Among 9 crystals that contain germanium, one is sought whose minimum direct gap is 2.6 eV, within 0.1 eV. Each candidate is calculated in turn, using PBE in VASP 6.6.1. Earlier calculations give the formation energy for every candidate. They are listed below.

| candidate | structure | formation energy (eV/atom) |
|---|---|---|
| TlGeI3 | Cmcm | −0.569 |
| ZnGeSn2O4 | Cm | −1.204 |
| K2GeO3 | C2/c | −1.605 |
| Ge2Sn4Te5Se | P3m1 | −0.234 |
| GaInSiGeO7 | P1 | −1.955 |
| Si2GeSnO8 | P3m1 | −2.048 |
| BaSrCaMgGe2O8 | P3m1 | −2.451 |
| Li2Be2GeS | P4mm | −0.405 |
| Ti3Pt3SiGe2 | I-4m2 | −0.894 |

Earlier results for crystals that contain germanium show that those with a higher formation energy mostly have a smaller minimum direct gap. This guides the choice.

First, Li2Be2GeS is calculated. The result is 0.9 eV. This is too low. So the next candidate should have a lower formation energy. It is K2GeO3, with a formation energy of −1.605 eV/atom. It gives 2.6 eV. The value is close enough to 2.6 eV. This crystal is therefore the answer.